This memo tracks a search on BaSrZr2O6 (Cmcm). The biaxial strain in the (001) plane is varied until the density is 5.487 g/cm³ within 0.010 g/cm³. All runs use MACE-MPA-0 in MACE. We can run at -1.6, -0.8, 0, +0.8 and +1.6 % and at no other setting.

At 0 %, the first calculation gives 5.601 g/cm³. The value so far is too high. Since stretching a crystal usually lowers its density, the next setting is +0.8 %. It gives 5.544 g/cm³.

A straight line through the last two runs reaches the target at about +1.60 %. The nearest available setting is +1.6 %. It gives 5.484 g/cm³. This is within the tolerance. The search ends after three runs.